### Screening crystals with the bcc structure by elastic constant C12

Among 12 crystals with the bcc structure, we want the one that reaches an elastic constant C12 of 175.0 GPa, within 9.0 GPa. We compute the elastic constant C12 with SevenNet-l3i5 in SevenNet 0.13.0, one crystal after another. From earlier calculations we already have the mean nearest-neighbour distance of each candidate, and we put them in a table.

```
candidate	mean nearest-neighbour distance (Å)
In	3.3067
Ag	2.8683
Mo	2.7465
Fe	2.4617
Sr	4.0626
Mn	2.4276
Ca	3.7912
Nb	2.8759
Cr	2.4707
W	2.7618
Sn	3.3086
Ta	2.8767
```

If we look at earlier results for crystals with the bcc structure, a larger mean nearest-neighbour distance mostly comes with a lower elastic constant C12. We choose the next candidate with that in mind.

First up is Mo. It comes out at 219.3 GPa. Since we're above the target, we try Ta, with its larger mean nearest-neighbour distance of 2.8767 Å. It gives 177.6 GPa. So this is the crystal we are looking for, and we stop after two runs.